Find one of 13 crystals that contain cadmium whose formation energy is -0.7775 eV/atom, within 0.0900 eV/atom. You compute the candidates one after another using PBEsol in VASP 6.6.1. The table below lists the mean nearest-neighbour distance of each candidate, taken from earlier calculations.

| candidate | structure | mean nearest-neighbour distance (Å) |
|---|---|---|
| LaCd2Ru2B | P4/mmm | 2.4547 |
| Be2Cd2TeSe3 | P3m1 | 2.3843 |
| ZnBeCd4Te4Se2 | P3m1 | 2.5919 |
| Mg3Cd2O5 | I-4m2 | 2.0450 |
| Cd3HgSe4 | Pc | 2.6393 |
| Al4CdCuO8 | F-43m | 1.9382 |
| ZnCd3HgSe5 | Cm | 2.5619 |
| K4CdAsP | R3m | 2.9284 |
| Y2CdSe4 | spinel | 2.6984 |
| Zn4CdSeS4 | R3m | 2.3500 |
| CdCu2Pb | Heusler | 2.8428 |
| Mg2Cd3Te5 | Imm2 | 2.7935 |
| Hf4Cd3SnO12 | Im-3 | 2.1370 |

Earlier results for crystals that contain cadmium show that a larger mean nearest-neighbour distance mostly goes with a higher formation energy. We use this to choose the next candidate.

LaCd2Ru2B comes first, with a formation energy of -0.1248 eV/atom. That is too high, so the next candidate has a smaller mean nearest-neighbour distance: Hf4Cd3SnO12, with 2.1370 Å. It gives -2.6075 eV/atom. From a linear estimate, the target sits at a mean nearest-neighbour distance of about 2.3712 Å. Be2Cd2TeSe3, with 2.3843 Å, is the nearest candidate left and gives -0.4961 eV/atom. The last two points suggest, on a straight line, a mean nearest-neighbour distance of roughly 2.3513 Å. Among the remaining crystals Zn4CdSeS4 is closest, at 2.3500 Å. Its result is -0.7243 eV/atom. The value is close enough to -0.7775 eV/atom, so this crystal is the answer.